The question addressed here is which of 14 crystals that contain indium has a Debye temperature of 325.49 K, within 20.00 K. The Debye temperature is calculated for one candidate at a time with SevenNet-0 in SevenNet 0.13.0. For each candidate the mean nearest-neighbour distance is known from prior calculations, as set out below.

| candidate | structure | mean nearest-neighbour distance (Å) |
|---|---|---|
| TaNbIn2O8 | P2 | 1.981 |
| Al2GaInO6 | Pm | 1.879 |
| Sc2GaInS6 | R3 | 2.517 |
| AlInPd | half-Heusler | 2.691 |
| InAuTeSe | R3m | 2.669 |
| Sc2GaInSe6 | R3 | 2.656 |
| AlGa3In2As6 | P3m1 | 2.524 |
| Al2GaInSiO8 | Cm | 1.852 |
| AlInO3 | cubic perovskite | 2.011 |
| In4BiAs3 | P-43m | 2.735 |
| AlGa2InSb4 | Pmm2 | 2.724 |
| InAg2Ge | P4/mmm | 3.036 |
| In2CuAg4Pd | Pmm2 | 2.855 |
| GaIn2BAs4 | Pm | 2.336 |

The choice of candidates rests on earlier findings for crystals that contain indium, according to which their mean nearest-neighbour distances and Debye temperatures mostly vary in opposite directions. The first candidate is AlGa3In2As6, and its Debye temperature comes out at 231.12 K. Because this value is below the target, the next calculation concerns Sc2GaInS6, whose mean nearest-neighbour distance is smaller, at 2.517 Å. It returns 313.31 K. The value lies within the tolerance of the target, and the crystal sought has been identified after two runs.